We determine the strain along [001] under uniaxial stress for which the density of Al2CoRu (P4/mmm) comes to 6.981 g/cm³, within 0.008 g/cm³, by a sequence of calculations with PBE in VASP. At settings other than -3, -1.5, 0, +1.5 and +3 %, no runs could be done.

The first run, at 0 %, gives 7.020 g/cm³. The current result is too high, and stretching a crystal usually lowers its density. This fixes the side on which the next setting is chosen. At +3 % the calculation gives 6.940 g/cm³. A linear estimate from the last two results places the target near +1.5 %. The run is made at +1.5 %, the closest available setting, and yields 6.979 g/cm³. With this value the tolerance is met, and the search is complete.